The aim was an effective hole mass of 0.909 mₑ for W3MoSe8 (P-6m2), with a tolerance of 0.007 mₑ, reached by varying the biaxial strain in the (0001) plane. All runs were done in VASP at the PBE+D3(BJ) level. Runs were available for -1, -0.5, 0, +0.5 and +1 %, and only for these.

A first run was made at +1 %. It gave 0.820 mₑ. The first run used a setting at one end of the range and gave a value that was too low. The search therefore moved to the only side left and tried +0.5 %, which gave 0.847 mₑ. Taking a straight line through the previous two runs, the target lay at about −0.65 %. −0.5 % was the nearest setting available and gave 0.910 mₑ. This lay close enough to 0.909 mₑ, and the search was ended after three runs.